Determination of the biaxial strain in the (001) plane that yields a prescribed volume per atom in MnZn3 (P4/mmm)

The biaxial strain in the (001) plane at which the volume per atom of MnZn3 (P4/mmm) reaches 13.657 Å³, within 0.020 Å³, is sought here by calculations with PBE in GPAW. The settings considered here are restricted to -0.8, 0, +0.8 and +1.6 %.

At 0 %, a value of 13.771 Å³ is obtained. It is known that stretching a crystal usually gives it more volume. With the current value too high, the calculation was therefore repeated at -0.8 %, which yielded 13.664 Å³. The result is therefore sufficiently close to the target of 13.657 Å³, and no further runs were needed.